The target is a band gap of 1.599 eV for TaV2SbO10 (P4), within 0.007 eV, and the variable to adjust is the biaxial strain in the (001) plane. Each run was a calculation with PBEsol in GPAW. The calculations were limited to the settings -1.6, -0.8, 0, +0.8 and +1.6 %. Any answer therefore refers to one of these values rather than to a point in between.

The first run, at 0 %, gives 1.545 eV. This is too low. One result is not enough to tell which way to move, so a second run was done at −1.6 %, and it gives 1.622 eV. The last two runs, joined by a straight line, point to about −1.12 %. At −0.8 %, the closest setting to that, the value is 1.585 eV. No setting gave a result within the tolerance. The target of 1.599 eV lies between the results for −1.6 % and −0.8 %, which are neighbouring settings, but neither is close enough. The nearer of the two is −0.8 %, with 1.585 eV, and a straight line between the two results reaches the target at about −1.10 %.

For reference, every run is summarised in the following table in the order it was performed.

| strain (%) | band gap (eV) |
|---|---|
| 0 | 1.545 |
| −1.6 | 1.622 |
| −0.8 | 1.585 |